Search for a target change in volume per atom among barium-doped crystals that contain oxygen

Calculations with PBEsol in VASP, carried out for one candidate at a time, are used to find which of 10 barium-doped crystals that contain oxygen has a change in volume per atom of 3.4 % within 0.1 %. From earlier calculations, the candidates have the following values of distance to the site's neighbours.

```
candidate   crystal structure                      defect  mean distance to neighbours (Å)
Sr2TiTaO6              P4/mmm  Ba-doped, cell of 40 atoms                            2.847
LaCrO3                   R-3c  Ba-doped, cell of 40 atoms                            2.739
CsO2                   I4/mmm  Ba-doped, cell of 24 atoms                            2.771
K2MoO4                   C2/m  Ba-doped, cell of 28 atoms                            2.712
Sr3Sc2O6               I4/mmm  Ba-doped, cell of 33 atoms                            2.692
SrO                 rock salt  Ba-doped, cell of 32 atoms                            2.649
K3Nb3B2O12               P31m  Ba-doped, cell of 40 atoms                            3.034
Rb3CuO2                P2_1/c  Ba-doped, cell of 24 atoms                            2.612
K3SbO4                   P2/c  Ba-doped, cell of 32 atoms                            2.672
NaLaScNbO6               C2/m  Ba-doped, cell of 40 atoms                            2.729
```

Earlier calculations on barium-doped crystals that contain oxygen indicate that distance to the site's neighbours and change in volume per atom mostly move in opposite directions: a larger distance to the site's neighbours usually accompanies a smaller change in volume per atom. The candidates are chosen accordingly.

Calculated first, Ba-doped SrO has a change in volume per atom of 1.4 %. A result below the target calls for a crystal with a smaller distance to the site's neighbours. The next candidate, Ba-doped Rb3CuO2 (2.612 Å), gives 3.4 %. This crystal is therefore the one sought, and the search ends.